## Setting the bulk modulus of LaS (rock salt) by varying the pressure

Our question concerns LaS (rock salt): which pressure yields a bulk modulus of 117 GPa within 1 GPa? We proceed by running PBEsol calculations in Quantum ESPRESSO 7.5. Calculations are available only at 0, 2, 4 and 6 GPa, so the answer has to be one of these settings.

Starting at 2 GPa, we find 99 GPa.

The result lies below the target, and the direction is not yet known, so we add a run at 4 GPa. It gives 108 GPa.

From a straight line through the two latest points, the target should lie at roughly 6.0 GPa. A run at 6 GPa, the nearest setting to this, yields 117 GPa.

That is close enough to 117 GPa, and the search stops after three runs.